The question was at which share of Hf replaced by Nb the lattice parameter b of HfSi (Pnma) came to 3.7931 Å, within 0.0010 Å. This was answered by PET-OMat-S calculations in UPET. Settings available for the runs: 0, 6.25, 12.5 and 25 %. Nothing in between could be run.

Run 1 was made at 6.25 % and gave 3.7882 Å.

Too low. With only one point the direction was not known, so a second run followed at 25 %, giving 3.7711 Å.

Fitting a straight line to the last two runs gave about 0.9 %. The closest setting on hand, 0 %, was run next and gave 3.7934 Å.

That met the target within the tolerance. The search was closed after three runs.